# Screening crystals of three elements for a chosen minimum direct gap

Among 8 crystals of three elements, find one with a minimum direct gap of 3.91 eV (tolerance 0.10 eV). Calculations: revTPSS in VASP 6.6.1, one candidate per run. Relaxation was done separately, with PBEsol. For all candidates the mean atomic mass is known already:

| candidate | mean atomic mass (u) |
|---|---|
| ZrHfO4 (P4/mmm) | 55.62 |
| AlIn2Sb3 (Cc) | 103.65 |
| Sc2Ti2S7 (C2/m) | 37.28 |
| VGaO4 (Cmmm) | 30.78 |
| Na4HgP2 (R-3m) | 50.64 |
| Cd2TeSe (P-4m2) | 107.85 |
| Sc2Ti2Se7 (C2/m) | 67.13 |
| Sc2Ti2O7 (C2/m) | 27.06 |

The choice uses a trend from earlier results for crystals of three elements: where the mean atomic mass is higher, the minimum direct gap is mostly smaller.

I started with VGaO4. Its minimum direct gap comes out as 0.54 eV. As the value fell short of the target, Sc2Ti2O7, whose mean atomic mass is lower at 27.06 u, was calculated next and gave 3.93 eV. It matches 3.91 eV, which ends the search after two runs.